## How to search crystals with the zinc-blende structure that contain nitrogen for a target density

Among 10 crystals with the zinc-blende structure that contain nitrogen, we look for one whose density comes to 6.762 g/cm³, allowing 0.100 g/cm³ either way. We calculate the density with PET-OMAD-S in UPET, one crystal at a time. Before we start, it helps to look at the known mean atomic mass of each candidate, listed below.

| candidate | mean atomic mass (u) |
|---|---|
| MoN | 54.98 |
| ZnN | 39.69 |
| GaN | 41.87 |
| TiN | 30.94 |
| InN | 64.41 |
| AlN | 20.49 |
| VN | 32.47 |
| BN | 12.41 |
| NbN | 53.46 |
| CoN | 36.47 |

Let us use what is already known about crystals with the zinc-blende structure that contain nitrogen. For these crystals, earlier results show that a higher mean atomic mass mostly comes with a higher density, and this helps us decide which candidate to try. We begin the search with AlN. The result is 3.242 g/cm³. Since the value is too low, a crystal with a higher mean atomic mass is chosen next. This is NbN, with 53.46 u, and it gives 6.756 g/cm³. That is within the tolerance, which means we have found the crystal we wanted.